# Finding the biaxial strain in the (001) plane that gives SrAg2 (Imma) a chosen mean nearest-neighbour distance

Using PBE in SIESTA 5.4.2, I searched for the biaxial strain in the (001) plane at which SrAg2 (Imma) has a mean nearest-neighbour distance of 2.999 Å, with a tolerance of 0.001 Å. In practice, runs were possible at the following settings and no others: 0, +1, +2 and +3 %.

A first run was made at +3 %, and the result is 3.002 Å. It is known that stretching a crystal usually moves its atoms apart. As the result up to this point was too high, this pointed towards +2 %, which gave 2.999 Å. As this falls within the tolerance, no further runs were needed.